### Searching crystals that contain cadmium for a target volume per atom

The question is which of 14 crystals that contain cadmium has a volume per atom of 25.528 Å³, within 0.700 Å³. We calculate the volume per atom for one candidate at a time, with AM05 in VASP. We already know the mean atomic mass of all candidates, as listed here.

| candidate | structure | mean atomic mass (u) |
|---|---|---|
| CdS | NiAs type | 72.2 |
| Cd2SeS | R-3m | 84.0 |
| CdTe | rock salt | 120.0 |
| Ga2CdTe4 | I-4 | 108.9 |
| CdHgPCl | P3m1 | 94.9 |
| ZrAlCd2 | Heusler | 85.8 |
| CdHg5S6 | Pm | 109.0 |
| CdCu2GeSe4 | I-42m | 78.5 |
| Mg2Zn3CdO6 | P31m | 37.8 |
| Al4CdAs4S | R3m | 55.2 |
| Cd2PbSe2S | P-3m1 | 103.7 |
| Cd3Si3B2C2 | P-6m2 | 46.7 |
| CdHg5Te6 | Pm | 156.7 |
| CsYCdN2 | P-4m2 | 72.4 |

Previous results for crystals that contain cadmium suggest a rule we can use here: a higher mean atomic mass mostly comes with a larger volume per atom. We pick candidates accordingly.

Run 1: Cd3Si3B2C2, which gives 14.223 Å³. The value falls short of the target. A candidate with a higher mean atomic mass is Cd2PbSe2S (103.7 u), and its result is 23.457 Å³. Joining the two latest results by a straight line, we expect the target near a mean atomic mass of 116.5 u. We take CdTe, whose mean atomic mass of 120.0 u is nearest, and obtain 27.219 Å³. A straight line through the last two results puts the target at a mean atomic mass of about 112.7 u. Of the remaining candidates, CdHg5S6 (109.0 u) comes nearest. It gives 25.649 Å³. That meets the target of 25.528 Å³, so the search stops with this crystal.